The question in this section is which of 15 crystals that contain strontium has a Debye temperature of 282.43 K, to within 10.00 K. The Debye temperature was calculated one candidate at a time with SevenNet-l3i5 in SevenNet. The mean nearest-neighbour distance of each candidate is already known from earlier calculations and is listed in the table below.

```json
[
  {"candidate": "BaSrZr2O6 (Pmn2_1)", "mean nearest-neighbour distance (Å)": 2.229},
  {"candidate": "SrTiO3 (R3m)", "mean nearest-neighbour distance (Å)": 2.060},
  {"candidate": "Sr3Si2Sb4 (C2/c)", "mean nearest-neighbour distance (Å)": 2.795},
  {"candidate": "Sr2HfSnO6 (P4/m)", "mean nearest-neighbour distance (Å)": 2.193},
  {"candidate": "BaSr5GaBiO2 (P4/mmm)", "mean nearest-neighbour distance (Å)": 2.824},
  {"candidate": "BaSrRu2O6 (P4/mmm)", "mean nearest-neighbour distance (Å)": 2.167},
  {"candidate": "BaSrTiNbO6 (F-43m)", "mean nearest-neighbour distance (Å)": 2.187},
  {"candidate": "SrCaIr2O6 (Amm2)", "mean nearest-neighbour distance (Å)": 2.112},
  {"candidate": "Sr2ZrRuO6 (P4/mmm)", "mean nearest-neighbour distance (Å)": 2.189},
  {"candidate": "SrPbF4 (R-3m)", "mean nearest-neighbour distance (Å)": 2.544},
  {"candidate": "Sr2SiO4 (I4/mmm)", "mean nearest-neighbour distance (Å)": 2.041},
  {"candidate": "SrGa2Ge2O8 (P-3)", "mean nearest-neighbour distance (Å)": 1.828},
  {"candidate": "SrAl2 (cubic Laves)", "mean nearest-neighbour distance (Å)": 3.098},
  {"candidate": "BaSrTa2O6 (P4/mmm)", "mean nearest-neighbour distance (Å)": 2.211},
  {"candidate": "SrSnF4 (R-3m)", "mean nearest-neighbour distance (Å)": 2.519}
]
```

The choice of candidates was guided by earlier results for crystals that contain strontium, in which a larger mean nearest-neighbour distance is mostly accompanied by a lower Debye temperature.

The calculation for BaSrTa2O6, the first candidate, gives 403.24 K.

As this is too high, a crystal with a larger mean nearest-neighbour distance was needed, and SrPbF4, at 2.544 Å, gives 283.51 K.

This is within the tolerance, so this crystal is the one that was being looked for.